The question here is at which biaxial strain in the (11-20) plane the volume per atom of Sc2Ge2Te5 (P-3m1) reaches 28.41 Å³, within 0.04 Å³. We answer it with r2SCAN+rVV10 calculations in VASP. The available settings are limited to -1, -0.5, 0, +0.5 and +1 %.

At 0 %, the first calculation yields 28.60 Å³. Our current value is too high, and stretching a crystal usually gives it more volume. The search therefore moves to -0.5 %, which gives 28.38 Å³. That is within the tolerance, so the search ends here. An interpolation between the runs puts exactly 28.41 Å³ at about -0.432 %.